## Matching a wanted Young's modulus among crystals of space group P-43m

Which of 10 crystals of space group P-43m has a Young's modulus of 27 GPa, to within 6 GPa? We calculate the Young's modulus with PET-OMAD-S in UPET, one candidate at a time. For each candidate, the table lists the mean nearest-neighbour distance from earlier calculations.

```
candidate,mean nearest-neighbour distance (Å)
Cd4SeS3,2.54
ZnCd3Se4,2.52
GaB3As4,2.15
NbCu3Te4,2.59
InB3As4,2.20
AlB3As4,2.16
Cd4Te3S,2.66
Zn4SeS3,2.34
Cu3AgI4,2.61
Na2Ca3Te4,3.05
```

A useful guide comes from earlier results for crystals of space group P-43m. Those with a larger mean nearest-neighbour distance mostly have a lower Young's modulus, so we pick candidates with this in mind. Our first candidate, Cd4SeS3, has a Young's modulus of 43 GPa. Too high, then, and so the next candidate should have a larger mean nearest-neighbour distance. We take Cu3AgI4 (2.61 Å) and find 31 GPa. The search is finished, since this crystal comes close enough to 27 GPa. It took two runs.